Which of 11 crystals that contain silver has a mean nearest-neighbour distance of 2.8127 Å, within 0.0200 Å? We calculate the mean nearest-neighbour distance for one candidate at a time with PBEsol in VASP.

Each candidate's mean atomic mass is already known. It is listed below.

| candidate | mean atomic mass (u) |
|---|---|
| Ag3SBr (R32) | 87.1 |
| CoCu4Ag (Pm) | 70.2 |
| Ta4Ag (I4/mmm) | 166.3 |
| MgCuAg (Imma) | 65.2 |
| Mg2AlAgS4 (I-4) | 39.0 |
| AgAuRh2 (P2/m) | 127.7 |
| Al2Ni2Ag (R-3m) | 55.8 |
| ZrCrAgS4 (P2/m) | 54.2 |
| Ag3H2S (Immm) | 59.6 |
| AlAgSe2 (Pmn2_1) | 73.2 |
| CuAg2Sn (Pmm2) | 99.5 |

The search relies on a rule for crystals that contain silver. From earlier results, those with a higher mean atomic mass mostly show a larger mean nearest-neighbour distance. Candidate 1 is Ag3H2S, with a result of 2.0636 Å. The result is below the target. Next is Ta4Ag, whose mean atomic mass is higher, at 166.3 u. It gives 2.8271 Å. This crystal is the match. The search took two runs.